Target: an electron affinity of 3.89 eV, within 0.02 eV, among 11 sheets that contain tungsten. Candidates are calculated one at a time with LDA in GPAW 26.7.0.

The table below lists the mean nearest-neighbour distance of every candidate, taken from earlier calculations.

```
candidate                form  mean nearest-neighbour distance (Å)
WTe2             single layer                                 2.69
W3MoSe2S6        single layer                                 2.40
WS2        parallel, S over S                                 2.38
WMoSeS3          single layer                                 2.40
W2SeS3           single layer                                 2.40
WTeSe                4 layers                                 2.57
Cu2WS4           single layer                                 2.23
WSe2                 3 layers                                 2.51
WMo3Se2S6        single layer                                 2.39
NbReW2S8         single layer                                 2.38
WO2              single layer                                 2.01
```

Earlier results for sheets that contain tungsten show that those with a larger mean nearest-neighbour distance mostly have a smaller electron affinity. This guides the choice of candidates.

Starting with NbReW2S8, the calculation gives 4.30 eV. Above target. WTeSe, whose mean nearest-neighbour distance is larger at 2.57 Å, gives 3.72 eV. Linear estimate: target at mean nearest-neighbour distance ≈ 2.51 Å. The closest remaining candidate, WSe2 at 2.51 Å, gives 4.03 eV. The search ended without a match. The results so far and the search rule place the wanted mean nearest-neighbour distance between 2.51 Å and 2.57 Å. No untried candidate falls in that range. The closest result was for WSe2, at 4.03 eV.